# On the pressure required for a given mean nearest-neighbour distance of In2Au (antifluorite)

For In2Au (antifluorite), the pressure is sought at which the mean nearest-neighbour distance equals 2.791 Å within a tolerance of 0.002 Å. The calculations are done with PBEsol in Quantum ESPRESSO 7.5. The settings for which runs can be made are limited to 0, 1, 2, 3 and 4 GPa. Values between or beyond these cannot be calculated.

At 0 GPa, the first calculation yields 2.825 Å. It is known that pressure usually brings the atoms closer together. As the value so far is too high, the next setting lies on the side this indicates, and the run at 1 GPa gives 2.813 Å. The straight line through the two most recent results meets the target at roughly 2.8 GPa. At 3 GPa, the nearest setting available, the result is 2.791 Å. This lies within the tolerance of the target value, and no further runs are needed.

The runs described above are listed in the table below, in the order in which they were carried out.

```
pressure (GPa)  mean nearest-neighbour distance (Å)
0                                             2.825
1                                             2.813
3                                             2.791
```